### Finding the biaxial strain in the (0001) plane at which SnPb4Se3S2 (R-3m) reaches a target mean nearest-neighbour distance

The task is to bring the mean nearest-neighbour distance of SnPb4Se3S2 (R-3m) to 2.957 Å, within 0.002 Å, by changing the biaxial strain in the (0001) plane. Each run is a PBEsol calculation in VASP. The choice is limited to -2, -1, 0, +1 and +2 %. A run at a setting in between is not possible.

Our first calculation is at 0 %. It yields 2.973 Å. With the value too high, and knowing that stretching a crystal usually moves its atoms apart, we choose -2 %. This run gives 2.953 Å. Since the target falls between the results at -2 % and 0 %, we go to -1 %. There we obtain 2.963 Å. No setting meets the target. The target of 2.957 Å lies between the results for -2 % and -1 %, which are neighbours. Neither result is within the tolerance. The closest is -2 %, with 2.953 Å. A straight line between the two results reaches 2.957 Å at about -1.6 %.